Which of the 12 crystals that contain nitrogen reaches an effective hole mass of 1.959 mₑ, within 0.070 mₑ, follows from calculations with PBE in Quantum ESPRESSO, run for one candidate at a time. A separate method, PBEsol, supplies the relaxed crystal structures used here. Each candidate already has a calculated minimum direct gap from earlier work, listed here:

| candidate | structure | minimum direct gap (eV) |
|---|---|---|
| YAlN2 | Pm | 1.0 |
| B3AsPN | P3m1 | 0.3 |
| Sc3In2N5 | R-3m | 1.9 |
| AlGaIn2N4 | P3m1 | 0.6 |
| HfSnN2 | Ima2 | 1.7 |
| Sc3AlInN5 | I4mm | 0.4 |
| HfTiN2O | Cm | 1.8 |
| ScGaInBN4 | P2/m | 1.7 |
| In2BN3 | P3m1 | 0.4 |
| Al2PN | Cm | 0.6 |
| Si2N2O | Cmc2_1 | 5.1 |
| MgSiN2 | I-42d | 3.7 |

Among crystals that contain nitrogen, a larger minimum direct gap mostly goes with a larger effective hole mass, according to earlier results. The search uses this to choose candidates. The first candidate is HfTiN2O. Its effective hole mass is 0.818 mₑ. That is too low, so the next candidate has a larger minimum direct gap: MgSiN2, with a minimum direct gap of 3.7 eV. It gives 1.458 mₑ. The value is too low, so Si2N2O, with a larger minimum direct gap of 5.1 eV, comes next and gives 2.375 mₑ. After three runs, the search stops with no crystal found. The results and the guiding rule give the wanted crystal a minimum direct gap between 3.7 eV and 5.1 eV, yet none of the untried candidates lies there. Si2N2O comes closest, with 2.375 mₑ.